Finding a crystal with a set volume per atom among crystals of space group P4_132

Among 9 crystals of space group P4_132, one with a volume per atom of 37.03 Å³ is sought. The tolerance is 3.00 Å³. Candidates are calculated one after another with PBE in VASP. For every candidate, the mean atomic mass is already known. It is given in the table below.

```
candidate  mean atomic mass (u)
BP                         20.9
Cs                        132.9
Si                         28.1
BN                         12.4
Li                          6.9
Rb                         85.5
BiO3                       64.2
Te                        127.6
MgO                        20.2
```

Among crystals of space group P4_132, a higher mean atomic mass mostly goes with a larger volume per atom. The search uses this to pick candidates.

The search starts with Si. The result is 17.36 Å³. Too low a value calls for a higher mean atomic mass. The next candidate is BiO3, at 64.2 u. The result is 18.75 Å³. The value is below the target. The next candidate should have a higher mean atomic mass. Te has 127.6 u, and it gives 35.71 Å³. The target of 37.03 Å³ is reached within the tolerance. This crystal is the answer, found after three runs.